Calculations with PBEsol in Quantum ESPRESSO 7.5 determine the ionisation energy of 15 films that contain selenium, one at a time, until one comes to 4.97 eV, within 0.06 eV.

Earlier calculations provide the mean nearest-neighbour distance of all candidates. They are listed here.

```
candidate,crystal structure,film,mean nearest-neighbour distance (Å)
Hg3Te2Se(100),I-4m2,6.8 Å,2.7072
MgCd4Te3Se2(100),I-4m2,6.7 Å,2.6734
Pb2SeS(100),P4/nmm,8.6 Å,2.7826
ZnCd3Se4(010),Cm,6.3 Å,2.5046
Mg2SeS(11-20),R-3m,7.5 Å,2.4829
Pb2TeSe(010),Pmc2_1,15.0 Å,2.9543
CdPbSe2(10-10),P6_3mc,7.3 Å,2.6784
Cd5Te4Se(100),I-4m2,4.5 Å,2.6965
MgZn2Se3(010),Imm2,12.2 Å,2.4280
ZrHfSe4(100),I-4m2,10.5 Å,2.5434
Hg2TeSe(110),Pmc2_1,7.7 Å,2.6404
Cd3Te2Se(010),Imm2,6.7 Å,2.6808
Zn3Se2S(100),Cmc2_1,5.9 Å,2.3447
Sn3Se2S(10-10),P-3m1,7.2 Å,2.7141
Zn3SeS2(100),Imm2,9.6 Å,2.3010
```

Among films that contain selenium, a larger mean nearest-neighbour distance has mostly gone with a lower ionisation energy in earlier results. The search uses this to pick the next candidate.

First, Pb2SeS(100) is calculated: 4.56 eV. Since the value is below the target, MgCd4Te3Se2(100) is chosen for its smaller mean nearest-neighbour distance of 2.6734 Å. Its result is 5.23 eV. Linear estimation places the target at a mean nearest-neighbour distance near 2.7158 Å. Among the candidates left, Sn3Se2S(10-10) lies nearest, at 2.7141 Å, and its result is 4.98 eV. This crystal meets the target of 4.97 eV, so the search stops here.